**Determination of the biaxial strain in the (001) plane that yields a prescribed volume per atom in CaTe (rock salt)**

The biaxial strain in the (001) plane at which the volume per atom of CaTe (rock salt) reaches 31.102 Å³, within 0.080 Å³, is sought here by calculations with PBEsol in Quantum ESPRESSO. The settings considered here are restricted to -1, 0, +1 and +2 %.

At +1 %, a value of 31.671 Å³ is obtained. It is known that stretching a crystal usually gives it more volume. With the current value too high, the calculation was therefore repeated at 0 %, which yielded 31.134 Å³. The result is therefore sufficiently close to the target of 31.102 Å³, and no further runs were needed.